Screening of crystals that contain magnesium by minimum direct gap

We search 9 crystals that contain magnesium for a minimum direct gap of 0.959 eV, within 0.060 eV, calculating one candidate at a time with PBE in GPAW 26.7.0. Structural relaxation was done separately, with PBEsol, before these calculations.

The known mean atomic mass of the candidates is as follows.

| candidate | structure | mean atomic mass (u) |
|---|---|---|
| Mg2TeS | P-4m2 | 52.1 |
| Y2MgGeO6 | P4/mmm | 37.1 |
| Mg2Pt3O8 | R-3m | 58.6 |
| MgPb2S3 | Pmn2_1 | 89.1 |
| MgGeAs2 | Pna2_1 | 61.7 |
| MgZn2S3 | Imm2 | 41.9 |
| MgCd2Se3 | Imm2 | 81.0 |
| MgZn2Se3 | Imm2 | 65.3 |
| Mg2Zn3CdSe6 | P3m1 | 69.2 |

The choice is guided by earlier results for crystals that contain magnesium, in which a higher mean atomic mass mostly coincides with a smaller minimum direct gap.

Starting with MgZn2S3, the result is 2.561 eV.

The result exceeds the target. The next candidate therefore has a higher mean atomic mass: MgCd2Se3 (81.0 u), which gives 1.230 eV.

A straight line through the last two results puts the target at a mean atomic mass of about 89.0 u. Of the remaining candidates, MgPb2S3 comes nearest (89.1 u) and gives 0.942 eV.

This crystal meets the target of 0.959 eV within the tolerance, and the search stops.